Finding the share of Zn replaced by Cd that gives MgZn3O4 (Pm) a wanted band gap

We want to find the share of Zn replaced by Cd at which the band gap of MgZn3O4 (Pm) reaches 1.780 eV, within 0.080 eV. To answer this, we run calculations with HSE06@PBE in GPAW. The calculations use crystal structures that we relax beforehand with r2SCAN. For this question, the available settings are 0, 33.3, 66.7 and 100 %, and we cannot compute any values in between.

We begin with a run at 0 %, which gives 3.110 eV. I start at one end of the range, and the result is too high. This leaves settings on one side only. With 66.7 %, the value becomes 2.026 eV.

Since the last step brings us closer without reaching the target, we go on to 100 %, which gives 1.620 eV. The search ends here without a setting that works. Between 66.7 % and 100 % the result crosses 1.780 eV, but both values fall outside the tolerance. Of the two, 100 % comes closest with 1.620 eV. A straight line between them hits the target at roughly 87 %.